The question addressed here is which biaxial strain in the (001) plane brings the mean nearest-neighbour distance of Ge2BiSb3Te8 (Pm) to 3.0040 Å, to within 0.0020 Å, and it is answered by a series of rev-vdW-DF2 calculations with VASP. Runs are available at -2, -1, 0, +1 and +2 % and at no other setting.

Starting at 0 %, we obtain 2.9840 Å. As the current result is too low and stretching a crystal usually moves its atoms apart, the search continues on the side this indicates, with +2 %. That run gives 3.0042 Å. With this value inside the tolerance, the search is complete after two runs.